For HfNiSi (half-Heusler), the strain along [001] under uniaxial stress is sought at which the mean nearest-neighbour distance equals 2.5252 Å to within 0.0006 Å. The runs are done with RPBE in SIESTA 5.4.2. The available settings are limited to 0, +0.75, +1.5 and +2.25 %.

The run at 0 % comes first and gives 2.5237 Å. So far the value was too low. The next setting, +1.5 %, lies on the side indicated by the fact that stretching a crystal usually moves its atoms apart. Its result was 2.5300 Å. The target lies between the results at 0 % and +1.5 %, so the next run is at +0.75 %. It gives 2.5268 Å. Settings 0 % and +0.75 % are neighbours, and the target of 2.5252 Å lies between their results. Neither result falls within the tolerance. The closest is 0 %, with 2.5237 Å. A linear interpolation between the two reaches the target at about +0.36 %.